A search among crystals with the cubic perovskite structure for a chosen lattice parameter a

Which of 10 crystals with the cubic perovskite structure has a lattice parameter a of 4.047 Å, within 0.020 Å? The lattice parameter a is calculated for one candidate at a time, with PET-OMAD-S+D3(BJ) in UPET 0.3.1.

Each candidate comes with a known mean atomic mass:

| candidate | mean atomic mass (u) |
|---|---|
| SrTiO3 | 36.70 |
| BaSnO3 | 60.81 |
| CsCdF3 | 60.46 |
| CsCdCl3 | 70.33 |
| BaTiO3 | 46.64 |
| CaTiO3 | 27.19 |
| SrZrO3 | 45.37 |
| KTaO3 | 53.61 |
| SrHfO3 | 62.82 |
| SrSnO3 | 50.87 |

The choice is guided by earlier results. In crystals with the cubic perovskite structure, a higher mean atomic mass mostly comes with a larger lattice parameter a. The first candidate is CsCdF3. Its lattice parameter a comes out at 4.430 Å. Too high. We move to a lower mean atomic mass and pick BaTiO3 (46.64 u). The result is 3.947 Å. The linear estimate is a mean atomic mass of about 49.50 u. Nearest among the rest is SrSnO3, with 50.87 u. Its result is 4.034 Å. This is within the tolerance. It is the crystal we were looking for.